# Locating the pressure that yields a desired band gap for AlB2N3 (Cm)

Using VASP 6.6.1 with rev-vdW-DF2, we search for the pressure that brings the band gap of AlB2N3 (Cm) to 2.978 eV within 0.010 eV. Only the settings 0, 3, 6 and 12 GPa are admissible for the calculations.

The search begins at 12 GPa, with a result of 2.872 eV.

The first run used a setting at one end of the available range and gave a value below the target, so only settings on one side remain. The next run, at 3 GPa, gives 3.031 eV.

Drawing a straight line through the last two results points to about 6.0 GPa. The run at 6 GPa, closest to this, gives 2.979 eV.

The run at 6 GPa gives 2.979 eV, which meets the target of 2.978 eV after three runs.